Our target is a mean nearest-neighbour distance of 1.8667 Å for Zn2SiSnO6 (R3), within 0.0006 Å, and the setting to vary is the biaxial strain in the (11-20) plane. Each run is an r2SCAN calculation in VASP. The choice is limited, as the calculations can be carried out only at 0, +1, +2 and +3 %.

A first calculation at 0 % comes out at 1.8634 Å.

So far the value is too low. Since stretching a crystal usually moves its atoms apart, the next setting to try is +2 %, which gives 1.8708 Å.

If the last two results are joined by a straight line, the target lies at about +0.9 %. The nearest setting available, +1 %, gives 1.8670 Å.

This falls within the tolerance of the target, and the search ends after three runs.

For reference, all the runs are gathered in the table that follows, in the order they were made.

```
strain (%)	mean nearest-neighbour distance (Å)
0	1.8634
2	1.8708
1	1.8670
```